# Films that contain phosphorus: a search by surface energy

The question is which of 11 films that contain phosphorus has a surface energy of 0.913 J/m², to within 0.020 J/m². To answer it, we calculate the surface energy candidate by candidate, using r2SCAN in VASP 6.6.1. From earlier calculations we already know the mean nearest-neighbour distance of each candidate. Here they are:

```
candidate           crystal structure    film  mean nearest-neighbour distance (Å)
SrSnP(110)                     P4/nmm   9.2 Å                                 2.65
Ga3Sb2P(100)                     Imm2   6.2 Å                                 2.45
GaP(110)                  zinc blende   9.6 Å                                 2.34
In3SbAsP(100)                    Imm2   8.9 Å                                 2.62
ZnSiAsP(010)                       Cc   3.9 Å                                 2.25
BP(110)                   zinc blende  20.8 Å                                 1.95
Al3GaIn2As3P3(010)                 Cm   6.1 Å                                 2.39
Al4As3P(010)                       Cm   6.0 Å                                 2.39
Al2InP3(100)                     Imm2   7.9 Å                                 2.36
Ba2PCl(11-20)                    R-3m   4.6 Å                                 2.98
GaInP2(11-20)                    P3m1   8.0 Å                                 2.38
```

Earlier results tell us something useful about films that contain phosphorus: when the mean nearest-neighbour distance is larger, the surface energy is mostly lower. This guides which candidate we pick.

The first candidate is Ba2PCl(11-20), which gives 0.530 J/m². Too low. So we look for a smaller mean nearest-neighbour distance and choose SrSnP(110), at 2.65 Å. Its result is 0.422 J/m². SrSnP(110) moved us away from the target, which the rule of thumb did not predict. This shows that the mean nearest-neighbour distance is only part of the story. We continue the search. We are below the target, which points to a smaller mean nearest-neighbour distance. The next candidate is GaInP2(11-20), with a mean nearest-neighbour distance of 2.38 Å, and it gives 0.638 J/m². Following a straight line through the two latest results, we want a mean nearest-neighbour distance near 2.04 Å. BP(110), with 1.95 Å, is the closest one left. It gives 2.103 J/m². A straight line through the last two results puts the target at a mean nearest-neighbour distance of about 2.30 Å. Of the crystals left, GaP(110) comes nearest, with 2.34 Å, and it gives 0.923 J/m². This is close enough to 0.913 J/m²: GaP(110) gives 0.923 J/m². In total, we made five runs.